This section follows a search for the biaxial strain in the (001) plane at which the volume per atom of RuOsB4 (Pmm2) equals 9.3 Å³ within 0.1 Å³, using PBEsol in VASP. Runs exist for -2, -1, 0, +1 and +2 % and for no other settings, so the question has to be answered on this grid.

The search begins at −1 %, where the value is 8.8 Å³.

Our current result is too low. We know from physics that stretching a crystal usually gives it more volume. This points to +1 % as the next setting, and the calculation gives 9.1 Å³.

From a straight line through the two latest points, the target should lie near +2.3 %. The closest setting available, +2 %, yields 9.3 Å³.

This agrees with the target within the tolerance, which concludes the search.